Selection of a crystal of prescribed minimum direct gap from crystals of space group P1 that contain nitrogen

Objective: one of 11 crystals of space group P1 that contain nitrogen with a minimum direct gap of 2.65 eV, to within 0.10 eV. Method: PBEsol in VASP 6.6.1, one candidate per run. Previously calculated volumes per atom for all candidates are as follows.

```
candidate     volume per atom (Å³)
Mg3ZnSi4N8                    10.6
Al3InB2N6                      9.3
YSc2GaN4                      11.8
ScAl3B2N6                      9.2
Cd4Si2GeSnN8                  13.0
Al5Ga3N8                      10.8
ZrHf2Si3N8                    11.5
YSc2InN4                      12.4
Al3GaB2N6                      8.9
TiSi2GeN4O2                   13.3
Si4GeSnN8                     10.7
```

Earlier results for crystals of space group P1 that contain nitrogen show that a larger volume per atom mostly accompanies a smaller minimum direct gap. This trend guides the choice of candidates.

Initial candidate: Si4GeSnN8, with 2.92 eV.

The next candidate, Al5Ga3N8, has a larger volume per atom of 10.8 Å³, chosen because the last result was too high. Its result is 3.26 eV.

The value for Al5Ga3N8 does not follow the expected dependence on volume per atom. The search proceeds with the remaining candidates. Since the result is too high, the next candidate has a larger volume per atom. ZrHf2Si3N8, with 11.5 Å³, gives 2.61 eV.

The crystal therefore matches the target of 2.65 eV within tolerance, after three runs.